Calculations with HLE17 in VASP determine the share of N replaced by Se at which the maximum gap near the Fermi level of MgSiN2 (Pna2_1) comes to 4.90 eV, within 0.20 eV. The crystal structures were relaxed beforehand with HSE06. Runs can be performed at 0, 3.12, 6.25 and 12.5 % and at no other setting.

Starting at 12.5 % gives 1.74 eV. With the first run at an extreme setting giving too low a value, the search can continue on one side only. It continues with 3.12 %, which gives 2.50 eV. The last step went the right way but not far enough, so the next run is at 0 %, further on. It gives 4.82 eV. This meets the target within the tolerance, and no further runs are needed.